The question addressed was which of 12 crystals of two elements attains a maximum zone-centre phonon frequency without LO shift of 214.9 cm⁻¹, within 10.0 cm⁻¹. The maximum zone-centre phonon frequency without LO shift was calculated successively for single candidates, using vdW-DF-C09 with SIESTA 5.4.2. Values of volume per atom from earlier calculations are collected below for all candidates.

```
candidate  structure  volume per atom (Å³)
ZnO         wurtzite                  11.8
CdCl2           R-3m                  23.9
AuI         P4_2/ncm                  30.4
IrRu5            R32                  13.5
InAg       CsCl type                  20.4
Si3Pb           P3m1                  24.8
TaSe2       P6_3/mmc                  21.8
SrB6           Pm-3m                  10.7
CrBr2         rutile                  24.5
TiSe       NiAs type                  17.1
NbP          WC type                  15.8
NbTe2      CdI2 type                  26.3
```

Earlier results for crystals of two elements show that those with a larger volume per atom mostly have a lower maximum zone-centre phonon frequency without LO shift. This is used to guide the choice of candidates.

TaSe2 was calculated first, yielding a maximum zone-centre phonon frequency without LO shift of 262.7 cm⁻¹.

Since the last result was too high, a candidate with a larger volume per atom was taken. For CdCl2 (23.9 Å³), 234.1 cm⁻¹ was obtained.

A linear estimate from the last two results indicated a volume per atom of about 25.3 Å³. The nearest remaining candidate, Si3Pb (24.8 Å³), yielded 441.8 cm⁻¹.

Against expectation, the value for Si3Pb lies further from the target. Evidently the volume per atom does not determine the outcome alone. The search was continued. Since the last result was too high, a candidate with a larger volume per atom was taken. For AuI (30.4 Å³), 208.7 cm⁻¹ was obtained.

The target of 214.9 cm⁻¹ is thus met within the tolerance, and the search is concluded after four runs.